We want to find, among 11 crystals that contain strontium, one with a maximum zone-centre phonon frequency without LO shift of 242.3 cm⁻¹, give or take 20.0 cm⁻¹. Candidates are calculated one after another with LDA in VASP 6.6.1. We already have the volumes per atom of all the candidates from earlier work:

```
candidate          structure  volume per atom (Å³)
Sr3SbN                 Pm-3m                 26.30
SrTi2PbO6              Fm-3m                 11.65
Sr3ZrTi2O9              Cmmm                 12.29
SrTiO3      cubic perovskite                 11.52
SrCaTi2O6              I-42m                 11.13
SrPd5                 P6/mmm                 17.57
Sr2ZrTiO6               P4mm                 12.74
Sr2ZrTiO6              Fm-3m                 12.62
CsSrF3      cubic perovskite                 20.22
SrPd2As2              I4/mmm                 18.95
SrCaHf2O6               Imm2                 12.72
```

The choice is guided by earlier results for crystals that contain strontium, in which candidates with a larger volume per atom mostly have a lower maximum zone-centre phonon frequency without LO shift.

1. Starting with Sr3ZrTi2O9, the result is 850.7 cm⁻¹.
2. Too high, then, so we look for a larger volume per atom and pick Sr3SbN (26.30 Å³). The result is 251.9 cm⁻¹.

The result meets the target of 242.3 cm⁻¹, so this is the crystal we wanted.